Task: pick out, from 10 crystals of two elements, one with a density of 14.89 g/cm³ (within 0.50 g/cm³). The density comes from PBE runs in VASP, one crystal per run. The mean atomic mass of each candidate is known in advance. Here it is.

| candidate | structure | mean atomic mass (u) |
|---|---|---|
| Be2Se | P4/nmm | 32.3 |
| AsSe4 | P-43m | 78.2 |
| MnPt | P4/mmm | 125.0 |
| B6I | P-3m1 | 27.4 |
| ZnPt2 | fluorite | 151.8 |
| SrSc | P6_3/mmc | 66.3 |
| PtGe3 | Cu3Au type | 103.2 |
| SbI2 | I4/mmm | 125.2 |
| Nb4Ga | Im-3m | 88.3 |
| Na6Bi | P-3m1 | 49.6 |

In crystals of two elements, mean atomic mass and density mostly move together. Those with a higher mean atomic mass tend to have a higher density. We choose with this in mind. Start with Na6Bi. The calculated density is 2.35 g/cm³. This is below the target. Next comes ZnPt2, whose mean atomic mass is higher: 151.8 u. It gives 14.99 g/cm³. The search ends here. This crystal is the one.